Target: minimum direct gap of TiRuO3 (R3c) equal to 0.254 eV, tolerance 0.010 eV. Variable: biaxial strain in the (0001) plane. Method: PBE. Program: VASP 6.6.1. Prior to these calculations, all structures were relaxed with r2SCAN. Runs are available only at the following settings: -3, -2, -1 and 0 %.

Starting at 0 %, the result is 0.466 eV. Run 1 was made at an extreme setting, and its result was too high. The search therefore continues on one side only, with -1 %. Result: 0.373 eV. The last two results, joined by a straight line, put the target near -2.3 %. The run is made at -2 %, the closest available setting, and gives 0.302 eV. Assuming a linear dependence between the last two runs gives -2.7 %. The closest setting available, -3 %, yields 0.255 eV. This meets the target within the tolerance, which concludes the search.